**Band gap as a criterion for choosing among crystals of four elements**

Among 9 crystals of four elements, one is sought whose band gap equals 3.41 eV to within 0.10 eV. Candidates are calculated in turn with HSE06, using the unnamed code. The candidates, together with their known mean atomic mass, are as follows:

```
candidate,structure,mean atomic mass (u)
ZnSnSbP,Cc,84.21
GdBi2ClO4,P4/mmm,84.33
In6Bi2Sb3P,Cm,125.26
In6Sb3PN2,Cm,92.77
BaTi2PbO6,Pmm2,53.63
ScVB2O6,R-3,21.35
La2ScAlO6,C2/m,44.58
InGaZnO4,R3m,44.85
Ba3ZnP2O,P4/mmm,79.33
```

The choice follows a trend seen in earlier results for crystals of four elements, in which a higher mean atomic mass mostly goes with a smaller band gap.

La2ScAlO6 is calculated first and gives 5.49 eV.

As the result exceeds the target, the next candidate should have a higher mean atomic mass. Ba3ZnP2O, with 79.33 u, gives 1.21 eV.

Drawing a straight line through the last two points, one expects the target at a mean atomic mass of roughly 61.47 u. BaTi2PbO6, with 53.63 u, lies nearest to this and yields 3.31 eV.

Its value lies within the tolerance, and this crystal is accordingly the one that was sought. The search required three runs.